**Finding the strain along [0001] under uniaxial stress that gives AlGaIn2O6 (P-6m2) the wanted minimum direct gap**

At which strain along [0001] under uniaxial stress does the minimum direct gap of AlGaIn2O6 (P-6m2) come to 1.688 eV, within 0.006 eV? Calculations with PBEsol in SIESTA 5.4.2 answer this. The crystal structures were relaxed beforehand with PBE, a different method from the one used for these values. You may choose from 0, +1, +2 and +3 %, and no other settings are possible.

The search begins at 0 %, which gives 1.819 eV. Since the starting setting was an extreme one and its result came out too high, the search can only move in one direction. Trying +2 % gives 1.733 eV.

Next, a linear estimate from the last two runs gives about +3.0 %, so the run is made at +3 %. It gives 1.691 eV. That is close enough to 1.688 eV: +3 % gives 1.691 eV, and three runs were needed.